Dependence of the density of P3N5 (Imm2) on biaxial strain in the (001) plane

This search determines the biaxial strain in the (001) plane that brings the density of P3N5 (Imm2) to 3.950 g/cm³ (tolerance 0.010 g/cm³). Each run is an LDA calculation in VASP. Runs are available only at -3.6, -2.4, -1.2 and 0 %.

At 0 %, the starting point, the result is 3.717 g/cm³. The current value is too low, and stretching a crystal usually lowers its density. This points to -1.2 % as the next setting. It gives 3.793 g/cm³.

A linear estimate from the last two runs puts the target near -3.7 %. The closest setting available is -3.6 %, and it yields 3.953 g/cm³. The value falls inside the tolerance, and the search ends here.